### Which pressure gives the wanted mean nearest-neighbour distance for AlIn7As6P2 (Pm)

I looked for the pressure at which AlIn7As6P2 (Pm) has a mean nearest-neighbour distance of 2.5602 Å, within 0.0040 Å. The runs used PBE in VASP. We can only run it at 0, 2, 4 and 6 GPa.

The starting point was 0 GPa, which gave 2.5890 Å. The value is too high. From physics, pressure usually brings the atoms closer together. So the next run uses 2 GPa. The result is 2.5587 Å. This lies within the tolerance of the target. The search took two runs. Interpolating between runs, exactly 2.5602 Å would be reached at about 1.90 GPa.